SrMgS2 (R-3m): setting the minimum direct gap by strain along [11-20] under uniaxial stress

The task is to find the strain along [11-20] under uniaxial stress at which the minimum direct gap of SrMgS2 (R-3m) reaches 4.23 eV, within 0.01 eV. We answer this with LAK calculations in VASP. The available settings are -1, 0, +1 and +2 %. Nothing in between can be computed.

Our starting point is 0 %, with a result of 4.21 eV. That is too low. One run does not tell us which way to go, so we make a second run at +1 %, which gives 4.18 eV. A linear estimate from the last two runs points to about -0.7 %. We take -1 %, the closest available setting, and get 4.23 eV. That is close enough to 4.23 eV, and the search ends after three runs.